This section finds, by PBEsol calculations in the unnamed code, the thickness of a film with (0001) faces at which the minimum direct gap of SiO2 (P3_221) comes within 0.01 eV of 3.64 eV. Calculations are available only at 5.4, 9.1, 12.7 and 16.3 Å.

Starting at 9.1 Å, the value obtained is 3.77 eV. The result lies above the target. To find out which way the value moves, a run at 5.4 Å is made, giving 3.63 eV. This is within the tolerance of the target, and the search ends.